Among 14 crystals that contain tin, one with a mean nearest-neighbour distance of 2.677 Å, within 0.040 Å, is wanted. Calculations with PBE in SIESTA treat one candidate at a time.

The mean atomic mass of every candidate is already known. The table lists it.

| candidate | structure | mean atomic mass (u) |
|---|---|---|
| Ti2Sn | P6_3/mmc | 71.48 |
| Ba2TiSnO6 | P4/mmm | 53.72 |
| Mg2ZrSnO6 | P4/mmm | 35.45 |
| Pd3Sn | Cu3Au type | 109.49 |
| Zr2SnC | P6_3/mmc | 78.29 |
| Ni2AgSn | Heusler | 85.99 |
| Si3Ge2SnC2 | Cm | 46.53 |
| Si5Sn2Pb | Pm | 73.13 |
| Si3GeSnC3 | R3m | 38.95 |
| Mg3SnTe2Se2 | Pmmm | 75.60 |
| GeSn2N4 | Pm | 52.30 |
| CuAu3Sn4 | P2/m | 141.16 |
| WSnO5 | Amm2 | 54.65 |
| SiGe4SnN8 | R3m | 39.24 |

In earlier results for crystals that contain tin, the mean atomic mass and the mean nearest-neighbour distance mostly rise together, so a higher mean atomic mass points to a larger mean nearest-neighbour distance. This rule informs the choice.

Starting with Si3Ge2SnC2, we obtain 2.086 Å. This is too low, so a crystal with a higher mean atomic mass comes next. It is Zr2SnC, with a mean atomic mass of 78.29 u, and it gives 2.520 Å. The straight line through the previous two results points to a mean atomic mass of about 89.78 u. The nearest candidate left is Ni2AgSn, whose mean atomic mass is 85.99 u. The result is 2.677 Å. The tolerance is satisfied. The search ends with this crystal.